## Selection by minimum optical phonon frequency within a set of crystals that contain cobalt

We look for a crystal among 10 crystals that contain cobalt whose minimum optical phonon frequency is 95.43 cm⁻¹, to within 3.00 cm⁻¹. Each candidate is calculated in turn, using GFN1-xTB in tblite 0.8.0.

The table below lists the mean atomic mass of each candidate, which is already known.

```
candidate    structure  mean atomic mass (u)
Co3PtSi4            Pm                 60.53
CoSi             P2_13                 43.51
Co3IrSi4            R3                 60.17
Co3RhSi4            R3                 49.01
Co3PtSi4            R3                 60.53
Co2Ni2Si3Ge         Pm                 49.02
Co3PdSi4            Pm                 49.44
Co4Si3Ge            R3                 49.08
Co3PdSi4            R3                 49.44
CoSi2         fluorite                 38.37
```

Among crystals that contain cobalt, a higher mean atomic mass mostly goes with a lower minimum optical phonon frequency. The search uses this rule to choose the next candidate.

The calculation for Co3PdSi4 (Pm) comes first. It yields 106.19 cm⁻¹.

The target is lower than this result. A candidate with a higher mean atomic mass is therefore chosen. Co3IrSi4, at 60.17 u, gives 124.63 cm⁻¹.

The result for Co3IrSi4 moved away from the target, against the rule of thumb. So mean atomic mass is not all that counts. As the result is too high, Co3PtSi4 (Pm) is taken next, its mean atomic mass of 60.53 u being higher. The calculation gives 94.85 cm⁻¹.

The tolerance is met by this crystal. The search took three runs in total.